Finding the right thickness of a film with (001) faces for a chosen mean nearest-neighbour distance in CaSi (Cmcm)

For CaSi (Cmcm), the aim is a mean nearest-neighbour distance of 2.7307 Å, within 0.0010 Å. The question is what thickness of a film with (001) faces gets there, and PBEsol calculations in GPAW answer it. Not every setting is open to calculation. Runs can be carried out at 3.9, 5.8, 7.7 and 9.7 Å only.

To begin with, a calculation at 5.8 Å yields 2.7262 Å.

With the value too low and no direction yet known, the next calculation goes to 9.7 Å. It returns 2.7309 Å. That meets the target within the tolerance, so no further runs are needed.